At which thickness of a film with (100) faces does the electron affinity of RbLiSe (P4/nmm) reach 1.860 eV, within 0.010 eV? We answer this with PBEsol calculations in GPAW 26.7.0. The available settings are 6.8, 11.4, 16 and 20.5 Å. No other settings can be run.

Starting at 11.4 Å yields 1.941 eV.

The value is too high, but the direction is not yet known. A second run at 20.5 Å gives 1.823 eV.

At 11.4 Å and 20.5 Å the value is on opposite sides of the target. A run at 16 Å gives 1.858 eV.

The result meets the tolerance. We stop here.